Which of 13 crystals that contain oxygen has an effective electron mass of 0.474 mₑ, within 0.050 mₑ? The effective electron mass is calculated for one candidate at a time, with SCAN in VASP 6.6.1. The crystal structures had been relaxed with r2SCAN before these calculations.

Earlier calculations give the band gap of each candidate. The table below lists them.

```json
[
  {"candidate": "Ta3NbO10", "structure": "Pmm2", "band gap (eV)": 2.2},
  {"candidate": "BaTiO3", "structure": "I4/m", "band gap (eV)": 2.9},
  {"candidate": "Si3SnO8", "structure": "C2", "band gap (eV)": 4.2},
  {"candidate": "Ca8Bi3AsO2", "structure": "Amm2", "band gap (eV)": 1.2},
  {"candidate": "Sr2TiPbO6", "structure": "P4/mmm", "band gap (eV)": 0.5},
  {"candidate": "GeSnO4", "structure": "R-3m", "band gap (eV)": 2.7},
  {"candidate": "AlGa2InO6", "structure": "Cm", "band gap (eV)": 2.6},
  {"candidate": "AlGa2InO6", "structure": "R3", "band gap (eV)": 3.3},
  {"candidate": "HfSi3PbO9", "structure": "P-6c2", "band gap (eV)": 3.9},
  {"candidate": "GaSbO4", "structure": "C2/m", "band gap (eV)": 2.0},
  {"candidate": "Ba2TiPbO6", "structure": "P4/mmm", "band gap (eV)": 1.0},
  {"candidate": "HfSi2GeO8", "structure": "P3m1", "band gap (eV)": 4.7},
  {"candidate": "Hf3SnO8", "structure": "Cmmm", "band gap (eV)": 2.6}
]
```

For crystals that contain oxygen, earlier results link a larger band gap with a larger effective electron mass in most cases. The choice of the next candidate followed this rule.

First, Ca8Bi3AsO2 is tried. It gives an effective electron mass of 0.240 mₑ. This lies below the target. A larger band gap is needed. GaSbO4 has 2.0 eV and gives 0.248 mₑ. This falls short of the target. Ta3NbO10 is chosen next, since its band gap of 2.2 eV is larger. The result is 0.593 mₑ. Of the values computed in three runs, the one for Ta3NbO10 (0.593 mₑ) came closest. By those results and the search rule, the wanted crystal should have a band gap between 2.0 eV and 2.2 eV. No untried candidate falls there, so the search ends without a result.